# Memo: which of the crystals that contain lead meets the wanted elastic constant C11

This memo covers a search through 9 crystals that contain lead for an elastic constant C11 of 315.24 GPa, with a tolerance of 6.00 GPa. I run MACE-MPA-0 calculations in MACE 0.3.16 on one candidate at a time.

Earlier calculations give the formation energy for each candidate, as follows.

```
candidate             structure  formation energy (eV/atom)
Mg3PbS4                     R3m                     -1.1270
HfTi2Pb3O9                 P4mm                     -2.5433
HfPbO3         cubic perovskite                     -2.7057
Zr3Sn2Pb5O15                R3m                     -2.1721
BaCaAl4Si2Pb2              P3m1                     -0.1573
HfCuPbO4                   I4mm                     -1.9947
Au4PbBi                   F-43m                     -0.0716
Si4Ge4PbC                   R3m                      0.3671
ZnPbAsP                    P3m1                      0.0282
```

Earlier results for crystals that contain lead show that those with a higher formation energy mostly have a lower elastic constant C11. This relation guides the choice among the candidates. The first candidate is ZnPbAsP, with an elastic constant C11 of 89.23 GPa. That is too low, so the next candidate should have a lower formation energy. I chose HfPbO3, whose formation energy is -2.7057 eV/atom. It gives 318.49 GPa. That matches the target of 315.24 GPa, and the search ends after two runs.